The question addressed here was at which biaxial strain in the (001) plane the mean nearest-neighbour distance of In8As5P3 (Pm) would equal 2.580 Å to within 0.002 Å. It was answered with r2SCAN calculations in VASP. The grid of settings comprised -2, -1, 0, +1 and +2 % only.

At 0 %, the initial calculation yielded 2.590 Å. Because stretching a crystal usually moves its atoms apart, and the result up to that point was too high, −1 % was chosen next. It gave 2.579 Å.

The value was within the tolerance, and the search was complete after two runs. Interpolation between the runs placed exactly 2.580 Å at about −0.91 %.